Using LAMMPS with rigid-ion Morse, we search for the share of Mg replaced by Ba at which the volume per atom of MgO (rock salt) equals 19.3 Å³ to within 0.6 Å³. Calculations can be run only at the settings 0, 25, 50, 75 and 100 %.

Our starting point is 0 %. There the result is 9.5 Å³. Since the first run sat at an extreme setting and gave too low a value, only one direction is left to search. The next run used 50 %. It gave 16.5 Å³. By a linear estimate through the last two runs, the target lies near 70 %. The run at 75 %, the nearest available setting, gives 18.9 Å³. This is within the tolerance, so the search ends here.

All runs described above are summarised in the next table, in the order in which they were made.

```
share replaced (%)  volume per atom (Å³)
0                                    9.5
50                                  16.5
75                                  18.9
```